**The shortest interatomic distance of HgS (zinc blende) and the isotropic strain that delivers it**

At what isotropic strain does the shortest interatomic distance of HgS (zinc blende) reach 2.577 Å, to within 0.005 Å? Calculations with LDA in the unnamed code answer the question. Only certain settings are open to the calculations here, namely -3, -2.5, -2, -1.5, -1, -0.5, 0, +0.5, +1, +1.5, +2, +2.5 and +3 %.

Starting at 0 %, we obtain 2.517 Å. So far the value is too low. Since stretching the lattice lengthens the bonds, the next setting to try is +3 %, which gives 2.592 Å. If the last two results are joined by a straight line, the target lies at about +2.40 %. The nearest setting available, +2.5 %, gives 2.580 Å. That is within the tolerance, so the search stops here.